### Screening crystals of space group P2/m for a target mean nearest-neighbour distance

Here we search among crystals. There are 8 crystals of space group P2/m to choose from. We want a mean nearest-neighbour distance of 2.451 Å (within 0.040 Å). Each calculation uses VASP with revTPSS and covers one candidate. To guide the choice, we use the mean atomic mass. It is known for all candidates, as listed below.

| candidate | mean atomic mass (u) |
|---|---|
| SiGe3O8 | 31.16 |
| NbWMo2 | 117.16 |
| AlCu2Pt | 87.29 |
| RuW3 | 163.15 |
| Ni3Pt | 92.79 |
| TiSi3O8 | 21.68 |
| TaW3 | 183.12 |
| AlNiCu2 | 53.19 |

In earlier results for crystals of space group P2/m, mean atomic mass and mean nearest-neighbour distance mostly rise together. So we pick candidates by their mean atomic mass.

Candidate one is NbWMo2, with a result of 2.743 Å. Too high, so the next pick has a lower mean atomic mass. That is AlCu2Pt, at 87.29 u, and it comes out at 2.577 Å. From a straight line through the last two results, we expect the target near a mean atomic mass of 64.62 u. Among those left, AlNiCu2 is nearest, with 53.19 u. There we get 2.477 Å. That is our crystal. In total we made three runs.